Search over biaxial strain in the (001) plane for a target strain normal to the plane in ZrO2 (P2_1/c)

At which biaxial strain in the (001) plane does the strain normal to the plane of ZrO2 (P2_1/c) come to -0.7 %, within 0.1 %? We answer this with calculations using PBE in VASP 6.6.1. The setup permits runs at -1.5, -0.75, +0.75 and +1.5 %. No intermediate or further settings enter the calculation.

We begin with a run at -1.5 %. It gives 1.5 %. So far the value is too high. We know that a crystal that is stretched in a plane usually gets thinner across it. The next run therefore uses -0.75 % and returns 0.7 %.

A linear estimate from the last two runs places the target near +0.56 %. We run at +0.75 %, the closest setting available, and obtain -0.7 %. That meets the tolerance, so no further run is needed.